### Identification among crystals of three elements of a crystal with a given refractive index

The question addressed here is which of 13 crystals of three elements reaches a refractive index of 2.188, with a tolerance of 0.050. It is answered by calculating the refractive index with PBEsol in VASP 6.6.1, candidate by candidate. The following table lists the band gap of the candidates, taken from previous calculations.

```
candidate,band gap (eV)
Mg2TeSe (Pmn2_1),1.89
MgZn2Se3 (I-4m2),1.57
Cs3NaI4 (Pm-3m),3.15
BaSrO2 (P4/mmm),2.03
ZnSiO3 (R3c),3.67
MgBe2As2 (P-3m1),0.33
Ca2MgS3 (P-3m1),2.33
In3BiO6 (R3),1.74
TiSn3O8 (I-42m),1.89
SnSiO4 (I4_1/a),2.07
HfSi3C4 (Amm2),0.90
YCuS2 (P-4m2),1.22
Ba2Ag2O3 (C2/m),1.77
```

Previous results for crystals of three elements suggest that the refractive index is mostly lower when the band gap is larger, and the candidates are chosen accordingly.

The search begins with BaSrO2, for which the calculated refractive index is 2.025. Too low. The search turns to Ba2Ag2O3, whose band gap of 1.77 eV is smaller, and finds 2.166. With this result inside the tolerance, the crystal sought has been found after two runs.